The minimum direct gap of 10 crystals that contain magnesium is calculated one by one with PBE0 in VASP until one comes within 0.10 eV of 4.68 eV. The calculations start from structures that had been relaxed beforehand with r2SCAN.

The mean atomic mass of each candidate is already known and is listed below.

| candidate | structure | mean atomic mass (u) |
|---|---|---|
| Mg5Te2Se2S | Imm2 | 57 |
| Mg4IBr7 | Cm | 65 |
| MgSe | wurtzite | 52 |
| NaMgBi | P4/nmm | 85 |
| Mg5Se2S3 | Cm | 38 |
| MgHgSe2 | P6_3mc | 96 |
| Mg2ZnO3 | P-3m1 | 27 |
| Mg3As2 | Pn-3m | 45 |
| MgWS4 | P2/c | 56 |
| Mg2Ge | antifluorite | 40 |

Since earlier results for crystals that contain magnesium show that those with a higher mean atomic mass mostly have a smaller minimum direct gap, the mean atomic mass of each candidate offered a guide to where its minimum direct gap would lie.

1. The search starts with MgHgSe2, which gives a minimum direct gap of 1.80 eV.
2. The result lies below the target. The next candidate therefore has a lower mean atomic mass: MgSe, at 52 u, which gives 4.28 eV.
3. According to a straight line through the last two results, a mean atomic mass of about 45 u should meet the target. The closest of the remaining crystals is Mg3As2, with 45 u, which gives 2.27 eV.
4. With Mg3As2, the result moved in the wrong direction, so the mean atomic mass does not fully determine the outcome. The search continues from here. With the value too low, a candidate with a lower mean atomic mass follows. Mg2ZnO3, whose mean atomic mass is 27 u, gives 4.81 eV.
5. This is above the target, and Mg5Se2S3 is chosen next for its higher mean atomic mass of 38 u. It yields 4.64 eV.

The crystal therefore meets the condition, and no further candidates need to be checked.